# Identifying a crystal with a specified maximum zone-centre phonon frequency without LO shift among crystals of space group P-3m1

Among 12 crystals of space group P-3m1, we searched for one with a maximum zone-centre phonon frequency without LO shift of 161.85 cm⁻¹ to within 30.00 cm⁻¹. Each candidate was calculated in turn with SevenNet-l3i5 as implemented in SevenNet. Earlier calculations provide the mean nearest-neighbour distance for every candidate. These values are given in the following table.

| candidate | mean nearest-neighbour distance (Å) |
|---|---|
| KTlCl2 | 3.227 |
| Sc2AlN3 | 2.163 |
| Hf3V3Al6C10 | 2.075 |
| Sr2CrGeO6 | 2.093 |
| TiAl4C4 | 2.016 |
| AlGa2InO6 | 1.981 |
| Nb2SnPb3O9 | 2.150 |
| Ba2SrZr3O9 | 2.289 |
| RbAgCl2 | 2.982 |
| Cu2SiSnO4 | 1.969 |
| TaCrN2 | 2.090 |
| SrCd2F6 | 2.376 |

In earlier results for crystals of space group P-3m1, crystals whose mean nearest-neighbour distance is larger mostly have a lower maximum zone-centre phonon frequency without LO shift. We rely on this trend when selecting candidates.

For the first candidate, Ba2SrZr3O9, the maximum zone-centre phonon frequency without LO shift came out as 791.72 cm⁻¹.

Since the value was above the target, we chose a crystal with a larger mean nearest-neighbour distance. The choice was KTlCl2, at 3.227 Å, which gave 146.32 cm⁻¹.

It is therefore the crystal that was looked for. The search required two runs.